# Search over biaxial strain in the (001) plane for a target band gap of Na2ZnSiO4 (Pc)

At which biaxial strain in the (001) plane does Na2ZnSiO4 (Pc) reach a band gap of 3.81 eV, within 0.01 eV? This is determined by calculations with r2SCAN in VASP. The permitted settings are -2.4, -1.2, 0, +1.2 and +2.4 %. No other values can be requested.

Starting value: 3.89 eV at 0 %. The result is too high. A second point at -1.2 % is needed to establish the direction. It gives 3.92 eV.

A linear estimate based on the last two runs gives +3.2 %. The closest available setting is +2.4 %. It yields 3.81 eV. The result matches 3.81 eV within the tolerance. The search ends after three runs.